The task is to find, among 15 crystals of space group R3m, a crystal with a minimum direct gap of 3.15 eV, to within 0.10 eV, calculating one candidate at a time with LAK in VASP. All crystal structures had been relaxed with PBEsol before these calculations were run. The table below gives the mean atomic mass, which we already have for each candidate.

\begin{tabular}{lr}
\hline
candidate & mean atomic mass (u) \\
\hline
ScAlN2 & 25 \\
La2ScAlN4 & 51 \\
Mg2AsCl & 40 \\
Ga3InP4 & 56 \\
Al2In5Sb7 & 106 \\
Y2Ni2BiSb & 104 \\
YSc2Al2N5 & 30 \\
In7AsP6 & 76 \\
AlGa3P4 & 45 \\
Si4SnC5 & 29 \\
InBP2 & 47 \\
Ga4As3P & 67 \\
Pb5Te2Se2S & 148 \\
Al5As2P3 & 38 \\
Cd5Te2SeS2 & 96 \\
\hline
\end{tabular}

Earlier results for crystals of space group R3m show that a higher mean atomic mass mostly goes with a smaller minimum direct gap, and we use that to pick the next candidate.

We start with Ga4As3P, and its minimum direct gap comes out as 1.64 eV. Since that is too low, ScAlN2, with a lower mean atomic mass of 25 u, is next. Result: 3.83 eV. A straight line through the last two results puts the target at a mean atomic mass of about 38 u. Among the candidates left, Al5As2P3 comes nearest with 38 u, and it gives 3.11 eV. The result for Al5As2P3 is 3.11 eV, close enough to 3.15 eV, and that took three runs in total.